Finding a chosen density among crystals that contain nitrogen

Goal: among 10 crystals that contain nitrogen, find one with a density of 8.071 g/cm³ (tolerance 0.300 g/cm³). Each candidate is calculated separately in SIESTA at the PBE level. The mean atomic mass, already known, is listed for each candidate:

| candidate | structure | mean atomic mass (u) |
|---|---|---|
| TaMo2N3 | R32 | 69 |
| TiNbVN3 | Imm2 | 39 |
| Ge2SiN4 | Pm | 33 |
| Nb2CN | Cmmm | 53 |
| CdSnN2 | R3m | 65 |
| Ti2N | rutile | 37 |
| Ga2AsN | P3m1 | 57 |
| CrW3N4 | P3m1 | 82 |
| NbInN2 | P4/mmm | 59 |
| TaW3CN3 | P3m1 | 98 |

Choice of candidate uses a trend from earlier results: among crystals that contain nitrogen, those with a higher mean atomic mass mostly have a higher density.

Starting with TiNbVN3, the density comes out at 6.546 g/cm³.

The result is below target. Next comes Nb2CN, whose mean atomic mass is higher at 53 u, and it gives 7.900 g/cm³.

The value for Nb2CN, 7.900 g/cm³, meets the target.